Task: search 9 crystals that contain lead for a minimum direct gap of 5.053 eV within 0.100 eV, running HSE06@PBE in GPAW 26.7.0 for one candidate at a time. The structures had been relaxed beforehand with a different method, PBEsol.

The mean atomic mass of each candidate is already known:

```json
[
  {"candidate": "ZnPbS2", "structure": "P-4m2", "mean atomic mass (u)": 84},
  {"candidate": "KTlPb2I6", "structure": "P4/mmm", "mean atomic mass (u)": 142},
  {"candidate": "WGe3Pb3O12", "structure": "R3", "mean atomic mass (u)": 64},
  {"candidate": "CsPbI3", "structure": "Pnma", "mean atomic mass (u)": 144},
  {"candidate": "ZrSn2Pb3O9", "structure": "Pmm2", "mean atomic mass (u)": 73},
  {"candidate": "Sr2HfPbO6", "structure": "Pmm2", "mean atomic mass (u)": 66},
  {"candidate": "SiPbB2O6", "structure": "R-3", "mean atomic mass (u)": 35},
  {"candidate": "Rb2PbCl6", "structure": "Fm-3m", "mean atomic mass (u)": 66},
  {"candidate": "Cs2PbO3", "structure": "Cmc2_1", "mean atomic mass (u)": 87}
]
```

Earlier results for crystals that contain lead show that a higher mean atomic mass mostly goes with a smaller minimum direct gap. This guides the choice.

Calculating Cs2PbO3 first yields a minimum direct gap of 3.003 eV. Too low, so the next pick has a lower mean atomic mass: SiPbB2O6, 35 u, giving 6.127 eV. The last two results, on a straight line, meet the target at a mean atomic mass of about 53 u. Nearest among those left: WGe3Pb3O12, 64 u, giving 5.062 eV. The search ends here: this crystal is the one sought, after three runs.